This search asks which of 11 crystals that contain bismuth has a formation energy of −1.0089 eV/atom, within 0.0900 eV/atom. We calculate the formation energy with PBEsol in VASP 6.6.1, one candidate at a time.

The following table lists the volume per atom for each candidate, taken from earlier calculations.

| candidate | volume per atom (Å³) |
|---|---|
| InBi3Se2O4 (Amm2) | 17.7 |
| LaLuBiSb (R3m) | 31.0 |
| In2CoNiBi2 (R3m) | 21.0 |
| V4AlGaBi2O16 (P1) | 11.3 |
| CsZnBi (P4/nmm) | 34.6 |
| Ca2TaBiO6 (P4/mmm) | 14.8 |
| CdGeBiP (R3m) | 24.7 |
| AgBiTeCl2 (Cmcm) | 27.8 |
| Sr2TaBiO6 (C2/m) | 14.7 |
| Bi2Sb2P3Br3 (Cm) | 28.9 |
| AlBBiAs (R3m) | 21.8 |

Among crystals that contain bismuth, a larger volume per atom mostly goes with a higher formation energy, according to earlier results. The search uses this to pick candidates.

1. For V4AlGaBi2O16, the first candidate, the calculation yields −2.1815 eV/atom.
2. The result falls short of the target. We pick AlBBiAs, with a larger volume per atom of 21.8 Å³, and obtain 0.2043 eV/atom.
3. A linear estimate through the last two results gives a volume per atom of about 16.5 Å³ for the target. InBi3Se2O4, at 17.7 Å³, comes closest among those left and yields −1.0420 eV/atom.

This crystal meets the target, and the search ends.